This search targets a mean nearest-neighbour distance of 2.1771 Å (within 0.0009 Å) for WMoN2 (P6_3/mmc) by varying the strain along [0001] under uniaxial stress. All runs use PET-OMat-S in UPET. I could only run calculations at -1.5, -0.75, 0, +0.75 and +1.5 %, so the answer is restricted to these settings.

A first calculation at 0 % results in 2.1813 Å. At this point my result was too high. It is known that stretching a crystal usually moves its atoms apart, so the next setting I chose was -0.75 %, and it yielded 2.1774 Å. This matches the target of 2.1771 Å within the tolerance, so I stopped the search after two runs.